Which of 17 films that contain oxygen reaches an electron affinity of 5.1 eV? A deviation of up to 0.2 eV is accepted. The candidates are calculated one after the other, using PBEsol in CP2K. Before these calculations, all structures were relaxed with PBE.

Input data: the band gap of each candidate, from earlier calculations.

```
candidate        crystal structure    film  band gap (eV)
YAlO3(11-20)                  R-3c   5.3 Å          3.903
Lu2O3(0001)                  P-3m1   5.8 Å          3.264
YNbO4(100)                    P2_1   5.2 Å          2.794
MgSiO3(11-20)                  R3c   7.3 Å          3.346
BaSrZrHfO6(100)                I-4   8.8 Å          3.545
HfGeO4(010)                   Cmmm  10.0 Å          0.670
In2O3(10-11)                  R-3c   4.6 Å          0.990
SrMoO4(001)                 I4_1/a   9.1 Å          3.676
MgSn2O3(010)                P2_1/m   8.0 Å          1.402
ZrO2(100)                   Pca2_1   8.0 Å          3.625
MgCu2O3(100)                  Pmmn   8.1 Å          0.150
AlAgO2(11-20)                 R-3m   7.3 Å          1.305
SiO2(100)                     P2_1  13.1 Å          1.493
LiBiO3(11-20)                 R-3c   5.5 Å          0.360
HfSnO4(010)                   Cmmm  10.3 Å          0.939
TiO2(001)                     C2/m  19.0 Å          2.471
ZrTiN2O(010)                    Cc   8.1 Å          1.711
```

For films that contain oxygen, earlier results link the band gap to the electron affinity. A larger band gap mostly means a smaller electron affinity. Candidates are chosen accordingly.

The first calculation is for LiBiO3(11-20). The result is 6.8 eV. The value lies above the target. So the next candidate should have a larger band gap. ZrTiN2O(010) is chosen, at 1.711 eV. Its result is 4.2 eV. The target should lie near a band gap of 1.243 eV, by a straight line through the last two results. AlAgO2(11-20) has 1.305 eV, the nearest value left. The calculation gives 4.1 eV. AlAgO2(11-20) did not bring the result closer. The band gap is only a rough guide. Since the value is too low, HfGeO4(010) follows. Its band gap of 0.670 eV is smaller. The calculation gives 6.4 eV. By a straight line through the last two points, the target needs a band gap of about 1.029 eV. Of the remaining crystals, In2O3(10-11) is closest with 0.990 eV. It yields 5.0 eV. This is the crystal looked for. The search concludes.